Finding the biaxial strain in the (001) plane at which Ti3V3C2N4 (C2/m) reaches a target volume per atom

We now ask at which biaxial strain in the (001) plane the volume per atom of Ti3V3C2N4 (C2/m) reaches 9.23 Å³, to within 0.03 Å³, and we answer this with calculations using PET-OMat-S in UPET 0.3.1. Here the choice is limited: a run can be performed at -2.4, -1.2, 0, +1.2 and +2.4 %, and at no other setting.

The search opens with a run at 0 %, which gives 9.38 Å³. We know that stretching a crystal usually gives it more volume. With the current value too high, this points us toward −1.2 %, and the run there gives 9.22 Å³. This meets the target of 9.23 Å³ within the tolerance, which brings the search to an end.